The pressure at which AlBN2 (P-6m2) reaches a set effective electron mass

Runs with r2SCAN in GPAW are used to find the pressure at which AlBN2 (P-6m2) reaches an effective electron mass of 0.72 mₑ. A deviation of up to 0.02 mₑ is accepted. Before these calculations, all structures were relaxed with rVV10. Calculations are available only at 0, 2, 4 and 6 GPa.

At 4 GPa, the first run gives 0.63 mₑ. This is below the target. A second point is needed to see the trend. At 6 GPa the value is 0.57 mₑ. The last change increased the distance to the target. The search switches to 0 GPa. The result is 0.87 mₑ. The target lies between the results at 0 GPa and 4 GPa. The next run is at 2 GPa, between the two. It gives 0.72 mₑ. The target of 0.72 mₑ is reached within the tolerance. The search ends after four runs.

All runs are collected in the following table. They appear in the order in which they were carried out.

| pressure (GPa) | electron mass (mₑ) |
|---|---|
| 4 | 0.63 |
| 6 | 0.57 |
| 0 | 0.87 |
| 2 | 0.72 |